We look for the biaxial strain in the (001) plane at which TaNb3As2P2 (Cm) has a strain normal to the plane of -0.384 %. A difference of 0.080 % is allowed. The runs use MACE-MPA-0 in MACE 0.3.16. Only a fixed set of settings can be used. These are -1, -0.5, +0.5 and +1 %.

The first setting is -1 %. It gives 0.814 %. The last run gives a value that is too high. The next setting follows from the fact that a crystal that is stretched in a plane usually gets thinner across it. It is -0.5 %, and it gives 0.395 %. A straight line through the last two runs reaches the target at about +0.43 %. The nearest available setting is +0.5 %. It gives -0.371 %. The value matches -0.384 % within the tolerance, and no further run is needed.